Which of 11 crystals that contain hafnium has a density of 4.82 g/cm³, within 0.20 g/cm³? The density is calculated with PBEsol in VASP, one candidate at a time.

For every candidate, the mean atomic mass is already known:

```
candidate       structure  mean atomic mass (u)
Ba4HfTi2SnO12      I4/mmm                    57
HfNiGe5            P4/mmm                    86
HfTiGe2O8            Immm                    42
Ca3HfTi2O9          P-3m1                    36
Hf3Si2Ge2SnO16         P1                    46
Hf3NbN4              Cmmm                    86
HfTiSi4C6            P3m1                    34
Sr2HfPbO6            P4/m                    66
Hf2Al3Ir             R-3m                   105
ScHfSiGe           Pmn2_1                    81
ZrHfO4             P4/mmm                    56
```

The choice of candidates draws on a trend seen in crystals that contain hafnium. There, a higher mean atomic mass mostly goes with a higher density.

We start with Ba4HfTi2SnO12. The calculation gives 7.07 g/cm³. That is too high, so the next candidate should have a lower mean atomic mass. The choice is Ca3HfTi2O9, whose mean atomic mass is 36 u. It gives 4.92 g/cm³. That result is close enough to the target of 4.82 g/cm³. The search ends with this crystal.